Share of Se replaced by Te as a means of setting the lattice parameter a of Ga2SeS (single layer)

At which share of Se replaced by Te does the lattice parameter a of Ga2SeS (single layer) come to 3.8290 Å, within 0.0080 Å? This question is addressed by PET-OMAD-S calculations performed with UPET. No settings other than 0, 33.3, 66.7 and 100 % were included in the calculations.

At 66.7 %, the first run returns 3.7693 Å.

With the result too low and only one point available, the trend cannot be inferred, so we also calculate at 100 %, obtaining 3.8298 Å. This value meets the target within the tolerance, and no further calculations are required.